Here we search for the share of In replaced by Ga that brings the formation energy of In2O3 (R-3c) to −1.82 eV/atom within 0.02 eV/atom, using PBEsol in ABINIT. Our choice is restricted to 0, 25, 50, 75 and 100 %, because these are the only settings at which a run can be done.

Our first calculation is at 50 %. It gives −1.75 eV/atom. That is too high, and from a single run we cannot tell which way to go. A second run at 100 % gives −1.93 eV/atom. From the last two runs, a straight line suggests 69 %. We take the nearest available setting, 75 %, and obtain −1.82 eV/atom. With this, we are within the tolerance of the target, and no further runs are needed.

For reference, all of these runs are collected here in the order they were carried out.

```
share replaced (%),formation energy (eV/atom)
50,-1.75
100,-1.93
75,-1.82
```